Using PBE in GPAW, we search for the biaxial strain in the (001) plane at which the minimum direct gap of AlIn5P6 (Pm) equals 0.752 eV within 0.005 eV. Only the settings -0.5, 0, +0.5 and +1 % are available for runs.

At 0 %, the first run gives 0.765 eV. The value is too high, but a single run cannot tell which way to move. At −0.5 % we get 0.786 eV. A straight line through the last two results meets the target at about +0.31 %, so we run at the nearest available setting, +0.5 %, and get 0.741 eV. Neither 0 % nor +0.5 %, adjacent among the available settings, comes within tolerance of the target, although 0.752 eV lies between their results. The nearer one is +0.5 % (0.741 eV). Interpolating linearly, the target would be reached at about +0.27 %.